### Strain along [0001] under uniaxial stress needed to reach a target minimum direct gap in GeS (R3m)

The task is to find the strain along [0001] under uniaxial stress at which GeS (R3m) has a minimum direct gap of 0.511 eV, to within 0.008 eV. The calculations use GLLB-SC in GPAW. The crystal structures were relaxed beforehand with PBEsol, a different method from the one used for the values here. For this question, results exist at -2, -1, 0, +1 and +2 % only.

A first calculation at 0 % yields 0.461 eV. The value falls short of the target, but from one run the direction cannot be known. A second run at -1 % gives 0.426 eV.

The last two results, joined by a straight line, reach the target at about +1.4 %. Taking the nearest available setting, +1 %, gives 0.506 eV. The value is within the tolerance, which completes the search after three runs.